Candidates: 12 crystals that contain aluminium. Wanted: a band gap of 1.2 eV, allowing 0.1 eV. Each is calculated in turn with HSE06@PBE in GPAW 26.7.0. These calculations use geometries relaxed earlier with PBE.

Each candidate's mean atomic mass, known beforehand, is listed below.

| candidate | structure | mean atomic mass (u) |
|---|---|---|
| Al8As3P5 | Pm | 37.2 |
| SrZrAl2O6 | Imm2 | 32.9 |
| Al5Sb3AsP | P1 | 60.6 |
| Al2Ga2AsP3 | Pm | 45.2 |
| Al3Ga3In2N8 | P-4 | 39.5 |
| AlInO3 | P6_3/mmc | 38.0 |
| AlIn2BN4 | P3m1 | 40.4 |
| AlGaIn2As3P | Pmm2 | 72.8 |
| Al4GaInB2P8 | Pm | 35.1 |
| Al5Ga2As6P | Cm | 53.9 |
| Al2Ga2SbAs3 | Fmm2 | 67.5 |
| TaAlO4 | I4_1md | 45.3 |

Guide for the search: among crystals that contain aluminium, the mean atomic mass and the band gap have mostly moved in opposite directions in earlier results, a higher mean atomic mass going with a smaller band gap. The first crystal calculated is Al2Ga2AsP3, giving 2.0 eV. That is above the target. Moved to a higher mean atomic mass with Al5Ga2As6P, at 53.9 u. Result: 2.1 eV. The result for Al5Ga2As6P moved away from the target, against the rule of thumb, so mean atomic mass is not all that counts. Carrying on. Going to a higher mean atomic mass because the value is too high: Al5Sb3AsP, mean atomic mass 60.6 u, result 1.8 eV. Result above target. Next candidate Al2Ga2SbAs3, whose mean atomic mass of 67.5 u is higher. It gives 1.1 eV. This crystal meets the target of 1.2 eV. Search ended after four runs.